Finding a crystal with a set formation energy among crystals that contain germanium

Which of 8 crystals that contain germanium has a formation energy of -0.359 eV/atom, to within 0.070 eV/atom? We calculate the formation energy with PBEsol in the unnamed code, one candidate at a time. We start from values of mean nearest-neighbour distance that were already calculated for every candidate:

| candidate | structure | mean nearest-neighbour distance (Å) |
|---|---|---|
| GaInGe | P6_3/mmc | 2.76 |
| Hf3Ge5Sn2 | R3m | 2.62 |
| GeSb2S4 | I-4m2 | 2.68 |
| TiWGe | P-62m | 2.58 |
| HfGeO4 | P-6m2 | 1.78 |
| GeSnO4 | I4_1md | 1.91 |
| TlIr2Ge2 | P-3m1 | 2.48 |
| ZnGePbSe4 | I-4 | 2.48 |

A useful guide comes from earlier results for crystals that contain germanium. Those with a larger mean nearest-neighbour distance mostly have a higher formation energy, so we pick candidates with this in mind. Our first candidate, GeSnO4, has a formation energy of -1.699 eV/atom. The result is below the target. We therefore try ZnGePbSe4, with a larger mean nearest-neighbour distance of 2.48 Å, and obtain -0.310 eV/atom. The search is finished, since this crystal comes close enough to -0.359 eV/atom. It took two runs.